Searching crystals of two elements for a target volume per atom

This entry identifies which of 8 crystals of two elements has a volume per atom of 21.5 Å³, within 0.7 Å³. It calculates the volume per atom for one candidate at a time with OLYP in GPAW 26.7.0.

For every candidate, the mean atomic mass is already known and appears in the table.

| candidate | structure | mean atomic mass (u) |
|---|---|---|
| GaP | wurtzite | 50.3 |
| SiC | wurtzite | 20.0 |
| CdS | wurtzite | 72.2 |
| SnO2 | rutile | 50.2 |
| InAs | wurtzite | 94.9 |
| SiC | P6_3mc | 20.0 |
| GaN | wurtzite | 41.9 |
| GaAs | wurtzite | 72.3 |

For crystals of two elements, earlier results link a higher mean atomic mass to a larger volume per atom in most cases. The choice of the next candidate follows this trend.

SiC (P6_3mc) comes first and gives 10.5 Å³. The result falls short of the target. The search moves to a higher mean atomic mass and takes GaP (50.3 u), which gives 21.6 Å³. This crystal meets the target of 21.5 Å³, so no further candidate follows.